**Determination of the pressure that yields a target volume per atom in BeS (wurtzite)**

For BeS (wurtzite), the pressure is sought that yields a volume per atom of 14.10 Å³, with a tolerance of 0.08 Å³. Answers are obtained from PBE calculations carried out with the unnamed code. Runs could be performed exclusively at -2, -1, 0, 0.3, 0.7, 1.5, 3, 5, 7.5 and 10 GPa, and no intermediate settings were considered.

The search starts at 0 GPa and returns 14.51 Å³. The current value is too high. As pressure lowers the volume per atom, the appropriate next setting is 5 GPa, for which the calculation returned 13.82 Å³. The straight line through the preceding two runs meets the target at roughly 2.97 GPa. At the nearest available setting, 3 GPa, the result is 14.08 Å³. With this result inside the tolerance, the search is complete after three runs in total.